**Screening crystals that contain sodium for a target band gap**

Search among 11 crystals that contain sodium for a band gap of 2.18 eV, tolerance 0.20 eV. Method: SCAN in VASP 6.6.1, one candidate per run. The crystal structures were relaxed beforehand with PBEsol.

The mean atomic mass of each candidate is already known:

```
candidate,structure,mean atomic mass (u)
Na2AlTlCl6,P4/mmm,49.0
NaAg4Sb2,R-3m,99.7
BaNa4S2I2,P4/mmm,60.8
NaLaSn2O6,I-42m,49.5
NaPN2,I-42d,20.5
Na2TaNbO6,R3,41.6
BaNa2BrN,P4/mmm,55.4
NaAu2,cubic Laves,139.0
Na2ZnS2,Ibam,35.1
NaScO2,I4_1/amd,25.0
NaLiFe2P2,P4mm,33.9
```

For crystals that contain sodium, earlier results show a trend: those with a higher mean atomic mass mostly have a smaller band gap. The search uses this.

We start with NaAg4Sb2. Result: 0.00 eV.

The result is below target. We move to a lower mean atomic mass and pick BaNa4S2I2 (60.8 u). Result: 2.28 eV.

The target was 2.18 eV. This crystal meets it, so the search stops.